At which strain along [1-100] under uniaxial stress does the minimum direct gap of MoS2 (P6_3/mmc) come to 1.87 eV, within 0.01 eV? Calculations with GLLB-SC in GPAW answer the question. The crystal structures come from an earlier relaxation with PBE+D3(BJ). For this question, the data set offers runs at 0, +1, +2 and +3 % and nowhere else.

A first run at 0 % returns 2.03 eV. A value that is too high at the outermost setting leaves only one direction open. The search therefore tries +1 % next and obtains 1.98 eV. Drawing a straight line through the last two results, we expect the target at about +3.2 %. The run at +3 %, the nearest option, yields 1.87 eV. This lies within the tolerance, so the search stops.